### Which of the crystals that contain aluminium has the wanted mean nearest-neighbour distance

The search covers 14 crystals that contain aluminium. The goal is a mean nearest-neighbour distance of 2.875 Å, within 0.040 Å. Each candidate is calculated in turn with MACE-MPA-0 in MACE. The mean atomic mass of each candidate is listed below. These values are already known.

```
candidate              mean atomic mass (u)
Al3BP2N2 (P-4m2)                         23
Al3PN2 (P3m1)                            23
ErAlAu (half-Heusler)                   130
AlInSbN (R3m)                            69
Al3Ga2Sb5 (I-4m2)                        83
YAl4BN6 (P3m1)                           24
LaScAl2O6 (P4/mmm)                       33
Mn4AlGaC2 (P-6m2)                        43
AlFeCo2 (Cmmm)                           50
TaAl (R-3m)                             104
Al3In2P4N (Cm)                           45
Lu2AlGaO6 (C2/m)                         54
TiAl5 (P-62m)                            30
YbLaAl2O6 (P-3m1)                        46
```

In crystals that contain aluminium, mean atomic mass and mean nearest-neighbour distance mostly rise together, according to earlier results. So a higher mean atomic mass points to a larger mean nearest-neighbour distance. This guides the choice.

The search starts with Mn4AlGaC2, whose mean nearest-neighbour distance is 2.120 Å.

The value is too low. So the next pick is TaAl, whose mean atomic mass is higher, at 104 u. It gives 2.886 Å.

This crystal is the one sought. No further candidates need checking.